At which biaxial strain in the (100) plane does the band gap of SnO2 (rutile) hit 2.74 eV, within 0.01 eV? We find out by running HSE06 calculations in the unnamed plane-wave code. The settings available for runs are -0.75, 0, +0.75 and +1.5 %, and only those.

Our first run is at 0 %. It comes out at 2.93 eV. That is too high, and one run does not show which way to move, so the second run goes at +1.5 %. It gives 2.74 eV. Done. At +1.5 % the result is 2.74 eV, close enough to 2.74 eV, and it took two runs.